This search asks which of 15 crystals that contain gallium reaches a formation energy of -0.85 eV/atom, with a tolerance of 0.06 eV/atom. The calculations use PBEsol in the unnamed code and treat the candidates one by one.

The mean nearest-neighbour distance of each candidate is already known from earlier calculations, and the table below lists it.

```
candidate             mean nearest-neighbour distance (Å)
ThGa2Ru2 (I4/mmm)                                  2.5951
AlGaIn2Sn8P4 (P-6m2)                               2.8028
Y2AlGaN4 (P3m1)                                    1.9988
Mg14VGa (Amm2)                                     3.0352
LaAlGa (P-6m2)                                     2.7788
Al5Ga3Sb4As4 (Cm)                                  2.5209
Sc3GaN4 (C2/m)                                     2.1843
VGa (Cmcm)                                         2.5062
YGaN2 (R-3m)                                       2.2484
HfGaAs2F (P-6m2)                                   2.3962
GaInCdO4 (R3m)                                     2.0368
NbGa6W2 (C222)                                     2.6146
GaIn3Cd2O8 (R-3m)                                  2.0975
AlGaSbAs (P3m1)                                    2.5243
Mn2GaCo4Pb (R-3m)                                  2.4152
```

To choose among the candidates, we rely on earlier results for crystals that contain gallium. In those, a larger mean nearest-neighbour distance has mostly been accompanied by a higher formation energy. A first calculation for GaIn3Cd2O8 gives -1.54 eV/atom. The result is too low. Following our rule, we turn to Mn2GaCo4Pb, which has a larger mean nearest-neighbour distance of 2.4152 Å, and obtain 0.03 eV/atom. A linear estimate from the last two results gives a mean nearest-neighbour distance of about 2.2371 Å. The closest remaining candidate is YGaN2, at 2.2484 Å. The result is -0.90 eV/atom. Since this result falls within the tolerance, we have found the crystal that matches -0.85 eV/atom, after three runs.